Screening of crystals of space group R-3m by effective electron mass

Among 13 crystals of space group R-3m, a crystal with an effective electron mass of 0.267 mₑ is sought, within a tolerance of 0.020 mₑ. Each candidate is calculated in turn, with PBEsol in Quantum ESPRESSO. The candidates and their band gap, as obtained in earlier calculations, are as follows.

\begin{tabular}{lr}
\hline
candidate & band gap (eV) \\
\hline
ZnCN2 & 1.987 \\
Ba2MgB2O6 & 4.794 \\
LiHF2 & 8.094 \\
Mg2Al3InO8 & 3.474 \\
Zr2Hf3O10 & 3.533 \\
Y2In5N7 & 0.794 \\
Zr3Si3N8 & 0.966 \\
Cs2O & 0.952 \\
BaCaF4 & 6.411 \\
Y2ScInN4 & 0.761 \\
Ca2Ga2HgO6 & 0.610 \\
Al2CO & 0.602 \\
ZrSi3Ge2N8 & 0.737 \\
\hline
\end{tabular}

Earlier results for crystals of space group R-3m show that those with a larger band gap mostly have a larger effective electron mass. This trend guides the choice of candidates here. The first calculation, for Y2ScInN4, yielded 0.395 mₑ. Too high. Following the rule of thumb, Al2CO was chosen next for its smaller band gap of 0.602 eV, and it gave 0.278 mₑ. The result matches the target of 0.267 mₑ, so this is the crystal that was looked for. The search took two runs.